InAgO2 (P6_3/mmc): band gap against share of In replaced by Al

This search varies the share of In replaced by Al for InAgO2 (P6_3/mmc). The target is a band gap of 0.50 eV, give or take 0.07 eV. The calculations use PBE in CP2K. Before these calculations, the structures had been relaxed with PBEsol. The settings available for runs are 0, 16.7, 50, 83.3 and 100 %, and no others.

The first run, at 50 %, gives 0.95 eV. This lies above the target. A second run at 0 % should show which way to go. It yields 0.29 eV. By a linear estimate, the target lies at about 16 %. The next run is at 16.7 %, the nearest available setting. It yields 0.48 eV. This result meets the target. The search stops after three runs.